Which of 11 crystals that contain aluminium has a band gap of 1.47 eV, within 0.09 eV? To answer this, the band gap was calculated one candidate at a time using PBEsol+D3 in SIESTA 5.4.2. The geometries were not relaxed as part of these calculations, but had been relaxed beforehand with r2SCAN.

Each candidate is listed below together with its mean atomic mass, which was known in advance.

```json
[
  {"candidate": "AlB4P4N (R3m)", "mean atomic mass (u)": 20.8},
  {"candidate": "AlGa4P4N (R3m)", "mean atomic mass (u)": 44.4},
  {"candidate": "AlInO3 (R3c)", "mean atomic mass (u)": 38.0},
  {"candidate": "Al2In3P5 (I-4m2)", "mean atomic mass (u)": 55.3},
  {"candidate": "AlIn6As7 (Cm)", "mean atomic mass (u)": 88.6},
  {"candidate": "GaAlSb2 (P3m1)", "mean atomic mass (u)": 85.1},
  {"candidate": "GaAlP2 (P3m1)", "mean atomic mass (u)": 39.7},
  {"candidate": "GaAlAs2 (P3m1)", "mean atomic mass (u)": 61.6},
  {"candidate": "AlGa6InN8 (P1)", "mean atomic mass (u)": 42.0},
  {"candidate": "GaAlN2 (P3m1)", "mean atomic mass (u)": 31.2},
  {"candidate": "Al2In3Sb5 (I-4m2)", "mean atomic mass (u)": 100.7}
]
```

Previous results for crystals that contain aluminium reveal a tendency for a higher mean atomic mass to accompany a smaller band gap, and the candidates were chosen with this in mind.

1. The first calculation was done for AlInO3, and the result is 2.39 eV.
2. As this is too high, a crystal with a higher mean atomic mass was needed, so GaAlAs2 (mean atomic mass of 61.6 u) came next and gave 0.95 eV.
3. From a linear estimate based on the last two results, the target lies at a mean atomic mass of about 53.1 u. I therefore chose Al2In3P5, the nearest remaining candidate with 55.3 u, which gives 1.24 eV.
4. According to a straight line through the last two results, a mean atomic mass of about 50.3 u should meet the target. The closest of the remaining crystals is AlGa4P4N, with 44.4 u, which gives 0.18 eV.
5. Against the rule of thumb, AlGa4P4N moved the result further from the target, which shows that the mean atomic mass alone does not decide the outcome, and the search goes on. Because the last result is too low, GaAlP2 was taken next, as its mean atomic mass of 39.7 u is lower, and the calculation gives 1.43 eV.

Since this result lies within the tolerance, this crystal is the one being looked for, and the search was complete after five runs.